The pressure at which the volume per atom of BeSe (zinc blende) comes to 16.79 Å³, within 0.02 Å³, is sought. Calculations were performed with PBEsol in the unnamed plane-wave code. No settings other than -2, -1, 0, 0.3, 0.7, 1.5, 3, 5, 7.5 and 10 GPa were considered in the calculations.

The first run, at 3 GPa, gives 16.28 Å³. The next run used 0.7 GPa, which gave 16.72 Å³. This setting was chosen on the side indicated by physics, since pressure lowers the volume per atom and the preceding value was too low. The last two runs, joined by a straight line, place the target at about 0.33 GPa. At 0.3 GPa, the nearest setting available, 16.80 Å³ is obtained. The target 16.79 Å³ is thereby reached within the tolerance, and no further runs were made.

For reference, all runs are collected below in the order in which they were performed.

\begin{tabular}{lr}
\hline
pressure (GPa) & volume per atom (Å³) \\
\hline
3 & 16.28 \\
0.7 & 16.72 \\
0.3 & 16.80 \\
\hline
\end{tabular}